The question is which biaxial strain in the (0001) plane brings the maximum atomic spin moment of TiMn2 (P6_3/mmc) to 0.45 μB, within 0.02 μB. Runs with PBEsol in VASP 6.6.1 are used to find it. Structural relaxation preceded these calculations and was done with PBE. Runs could be carried out at -2.4, -1.2, 0, +1.2 and +2.4 % and at no other setting.

The search begins at −2.4 %, which gives 0.00 μB. The first run was made at an extreme setting. Its result was too low. This left only the settings on one side as candidates. The next choice was 0 %, which gave 0.09 μB. The result moved toward the target without reaching it. A run further along, at +1.2 %, gives 0.38 μB. The target has not yet been reached in this direction. Continuing to +2.4 % gives 0.45 μB. With this result, the target of 0.45 μB is met within the tolerance. The search is complete.

The complete set of runs is given below in the order of execution.

| strain (%) | max. spin moment of an atom (μB) |
|---|---|
| −2.4 | 0.00 |
| 0 | 0.09 |
| 1.2 | 0.38 |
| 2.4 | 0.45 |